The task is to determine the pressure at which the lattice parameter a of Si5Ge (P3m1) reaches 3.8550 Å, within 0.0020 Å. This is addressed by calculations with PBE in Quantum ESPRESSO. Calculations are available only at the following settings: 0, 1, 2 and 3 GPa.

The search begins at 0 GPa, which gives 3.8982 Å.

The value so far is too high. Since pressure usually shortens the lattice parameters, the next run uses 1 GPa, which gives 3.8832 Å.

Using a linear estimate from the last two runs, the target lies at about 2.9 GPa. The nearest available setting, 3 GPa, gives 3.8553 Å.

The result agrees with the target of 3.8550 Å within the tolerance, so no further runs are needed.